Identifying which of the crystals that contain titanium meets a set degree of spin polarisation near the Fermi level

Calculations with optB88-vdW in SIESTA were run on one candidate at a time to find which of 11 crystals that contain titanium had a degree of spin polarisation near the Fermi level of 101.88 %, within 4.00 %. All structures used here had been relaxed beforehand with PBEsol.

Values of mean atomic mass, available in advance for all candidates, are listed here.

```
candidate          mean atomic mass (u)
Ti4NiCu5 (P4/mmm)                  56.8
TiCrO4 (Cmmm)                      27.3
TiCrCN (R3m)                       31.5
Ti3CrN4 (C2/m)                     31.5
TiFe3N (Pm-3m)                     45.9
TiNbCrN3 (P3m1)                    39.1
Ti4Co5Ni (P4/mmm)                  54.5
TiVO4 (Cmmm)                       27.1
TiCo2Ag (Pmm2)                     68.4
Ti4NiRu5 (P4/mmm)                  75.6
TiCrB3 (Cmcm)                      26.5
```

Among crystals that contain titanium, a higher mean atomic mass had mostly gone with a lower degree of spin polarisation near the Fermi level in earlier results, and the choice was guided by this. Ti4NiRu5 was calculated first and gave 5.50 %. Being too low, the value called for a crystal with a lower mean atomic mass. TiVO4, at 27.1 u, was chosen and gave 99.04 %. With a result within the tolerance around the target of 101.88 %, this crystal was taken as the match after two runs.